## Finding the biaxial strain in its plane that gives NbIBrO (single layer) a chosen electron affinity

Our question is at what biaxial strain in its plane the electron affinity of NbIBrO (single layer) reaches 4.632 eV, allowing a tolerance of 0.007 eV. To answer it, we run calculations with LAK in VASP. It is important to know that the atomic positions and cell shapes came from an earlier relaxation with PBEsol. Only -0.75, 0, +0.75 and +1.5 % are available as settings for the runs, and any answer must be chosen from among them.

To get started, we calculate at 0 % and obtain 4.655 eV. So far the result is too high. With only one point we do not know which way the setting should move, so a second run at +0.75 % follows, giving 4.618 eV. The target 4.632 eV lies between the results for 0 % and +0.75 %, which are neighbouring settings, yet neither result falls within the tolerance. The closer of the two is +0.75 %, with 4.618 eV. A straight line between the two results would reach the target at about +0.47 %.